The goal was to identify which of 13 crystals that contain niobium has a Debye temperature of 658 K to within 20 K. For this purpose, the Debye temperature was calculated with PET-MAD-S 1.6 in UPET, one candidate after another. Values of the mean nearest-neighbour distance for all candidates are available from earlier calculations and are listed below.

| candidate | structure | mean nearest-neighbour distance (Å) |
|---|---|---|
| Ti2Nb3N5 | C2/m | 2.1210 |
| Nb2WMo | Cmm2 | 2.7405 |
| Ta3NbN5 | Cm | 2.1028 |
| Li2TaNbO6 | R3 | 1.9430 |
| NbMo2 | Fmmm | 2.7117 |
| TaNb3As2P2 | Cm | 2.5527 |
| NbCu2Ir | P4/mmm | 2.6190 |
| TaNb3 | Fm-3m | 2.8714 |
| Nb2VSn | Ama2 | 2.6623 |
| HfNb3N4 | C2/m | 2.2407 |
| HfTiNbN3 | I4mm | 2.1453 |
| NbMoAs4 | Cm | 2.5814 |
| Zr2TiNbN4 | C2/m | 2.1953 |

Earlier results for crystals that contain niobium show that those with a larger mean nearest-neighbour distance mostly have a lower Debye temperature, and this trend guided the choice among the candidates.

For the first candidate, Zr2TiNbN4, we obtain a Debye temperature of 617 K. This is below the target, so we turned to a crystal with a smaller mean nearest-neighbour distance, namely Ti2Nb3N5 (2.1210 Å), which gives 645 K. Its value matches the target of 658 K within the tolerance, so this is the crystal that was sought.